We look for the pressure that brings the change in volume per atom of Ti4Al2CN (P-3m1) to −4.826 %, allowing a tolerance of 0.200 %. The calculations use PBEsol in GPAW. Calculations are available only at 2.5, 5, 7.5 and 10 GPa, so the answer has to be one of these settings.

The first run, at 7.5 GPa, gives −4.332 %. The result lies above the target, and the direction is not yet known, so we add a run at 2.5 GPa. It gives −1.558 %. This went the wrong way, and the next run is therefore at 10 GPa, on the opposite side, giving −5.578 %. The target of −4.826 % lies between the results for 7.5 GPa and 10 GPa, which are neighbouring settings, but neither result is within the tolerance. The closer of the two is 7.5 GPa, at −4.332 %. A straight line between them would reach the target at about 8.5 GPa.